This section determines the biaxial strain in the (001) plane that brings the band gap of BP (zinc blende) to 1.25 eV, to within 0.02 eV, using PBE as implemented in Quantum ESPRESSO 7.5. Calculations are available only at the settings 0, +0.8, +1.6 and +2.4 %.

A first calculation at +2.4 % gives a value of 0.81 eV. The result of the first run, made at an end of the range, is too low. Only settings on one side are left, and +0.8 % comes next, giving 1.11 eV.

A linear estimate from the last two results places the target near +0.05 %. The closest setting that can be used is 0 %, and it yields 1.26 eV. This is close enough to the target of 1.25 eV, and the search stops.